# Screening of crystals that contain germanium for a given effective hole mass

From a set of 10 crystals that contain germanium, a crystal with an effective hole mass of 1.38 mₑ, within 0.09 mₑ, is to be found. For this, PBE+D3 calculations in CP2K are carried out on one candidate after another. Earlier calculations provide the minimum direct gap for every candidate. These values are given in the following table.

```
candidate         structure  minimum direct gap (eV)
MgGeSn2N4                C2                      0.9
Si2GeSnO8                P3                      3.3
CaGaGeH                P3m1                      0.8
CsGeI3     cubic perovskite                      0.4
Ge2CO2                I-4m2                      1.4
PbGeO3                  R32                      0.9
MgGeN2               Pna2_1                      2.6
Ge2N2O                 Imm2                      3.0
ZnGeO3                  R3c                      1.2
SiGeO4                 Cmmm                      2.5
```

For crystals that contain germanium, the effective hole mass is mostly larger where the minimum direct gap is larger, according to earlier results. This relation informs the selection. The first candidate is MgGeSn2N4, with a calculated effective hole mass of 0.80 mₑ. As the value is too low, a candidate with a larger minimum direct gap is selected, namely Ge2CO2, with 1.4 eV. Its result is 0.68 mₑ. The result for Ge2CO2 moved away from the target, contrary to the rule of thumb, which shows that the minimum direct gap is not the only factor. The search continues. Because the result lies below the target, the choice falls on a crystal with a larger minimum direct gap, namely MgGeN2 (2.6 eV). The calculated value is 0.55 mₑ. Against the expected tendency, MgGeN2 takes the result further from the target. The minimum direct gap evidently does not determine the outcome alone, and the search goes on. Since the value falls short of the target, the next candidate should have a larger minimum direct gap. The calculation for Si2GeSnO8, whose minimum direct gap is 3.3 eV, gives 2.34 mₑ. The straight line defined by the two most recent results reaches the target at a minimum direct gap near 2.9 eV. Accordingly, Ge2N2O is calculated next, its minimum direct gap of 3.0 eV being the closest among those left. The result is 1.43 mₑ. This lies within the tolerance, and the crystal is accordingly the one being looked for.